The aim is a maximum zone-centre phonon frequency without LO shift of 387.72 cm⁻¹ (tolerance 0.70 cm⁻¹) for TaWS4 (single layer), to be reached by adjusting the biaxial strain in its plane. All runs are carried out with UPET at the PET-MAD-S 1.6 level. The available settings are restricted to 0, +1.5, +3 and +4.5 %.

A first calculation is made at +4.5 %, with the result 378.31 cm⁻¹. The first run was made at an extreme of the available settings, and the value obtained was too low. Only the settings on one side therefore remain, and +3 % is taken next. It gives 381.22 cm⁻¹. A linear estimate from the last two results places the target near -0.4 %. The closest setting available is 0 %, which yields 392.62 cm⁻¹. The last two runs, joined by a straight line, put the target at roughly +1.3 %. The run is made at +1.5 %, the nearest available setting, and gives 387.31 cm⁻¹. The tolerance is met, and no further runs are needed. In all, four runs were made.

The following table lists every run mentioned in the preceding text, in the sequence in which the runs were made.

| strain (%) | max. phonon at Γ, no LO shift (cm⁻¹) |
|---|---|
| 4.5 | 378.31 |
| 3 | 381.22 |
| 0 | 392.62 |
| 1.5 | 387.31 |